Search for a target surface energy among films with (0001) faces

Calculations with PET-OMat-S in UPET 0.3.1, carried out for one candidate at a time, are used to find which of 11 films with (0001) faces has a surface energy of 0.714 J/m² within 0.060 J/m².

Each candidate's mean nearest-neighbour distance has been determined in earlier calculations. The values are as follows.

```json
[
  {"candidate": "Rb3As(0001)", "crystal structure": "P6_3/mmc", "film": "10.9 Å", "mean nearest-neighbour distance (Å)": 3.6353},
  {"candidate": "Ge(0001)", "crystal structure": "hcp", "film": "5.0 Å", "mean nearest-neighbour distance (Å)": 2.8299},
  {"candidate": "Li3Al2(0001)", "crystal structure": "R-3m", "film": "14.1 Å", "mean nearest-neighbour distance (Å)": 2.6728},
  {"candidate": "Gd(0001)", "crystal structure": "hcp", "film": "8.5 Å", "mean nearest-neighbour distance (Å)": 3.4994},
  {"candidate": "LaCl3(0001)", "crystal structure": "P6_3/m", "film": "6.5 Å", "mean nearest-neighbour distance (Å)": 2.8056},
  {"candidate": "Al(0001)", "crystal structure": "P6_3/mmc", "film": "16.6 Å", "mean nearest-neighbour distance (Å)": 2.8397},
  {"candidate": "AlGaO3(0001)", "crystal structure": "R-3", "film": "8.8 Å", "mean nearest-neighbour distance (Å)": 1.8736},
  {"candidate": "Zn(0001)", "crystal structure": "hcp", "film": "14.8 Å", "mean nearest-neighbour distance (Å)": 2.7105},
  {"candidate": "TaGe2(0001)", "crystal structure": "P6_222", "film": "11.2 Å", "mean nearest-neighbour distance (Å)": 2.6603},
  {"candidate": "Ge3N4(0001)", "crystal structure": "P6_3/m", "film": "7.7 Å", "mean nearest-neighbour distance (Å)": 1.8102},
  {"candidate": "Pb(0001)", "crystal structure": "hcp", "film": "14.9 Å", "mean nearest-neighbour distance (Å)": 3.4832}
]
```

Earlier results for films with (0001) faces show that those with a larger mean nearest-neighbour distance mostly have a lower surface energy. This trend guides the choice of candidates.

For the first candidate, Rb3As(0001), the calculation gives 0.146 J/m².

A result below the target calls for a crystal with a smaller mean nearest-neighbour distance. The next candidate, Al(0001) (2.8397 Å), gives 0.727 J/m².

This crystal thus meets the target of 0.714 J/m² within the tolerance and ends the search after two runs.